For Si (diamond), we look for the share of Si replaced by Ge that brings the longitudinal speed of sound to 9.1 km/s, within 0.2 km/s. Each run uses r2SCAN in GPAW 26.7.0. We can only run calculations at 0, 12.5, 50, 87.5 and 100 %, so those are the settings we have to work with.

At 50 %, our first calculation gives 6.6 km/s.

That is too low, and one run doesn't tell us which way to go, so we try 0 % next, which gives 9.0 km/s. We are within the tolerance now, so we can stop. In total it takes two runs.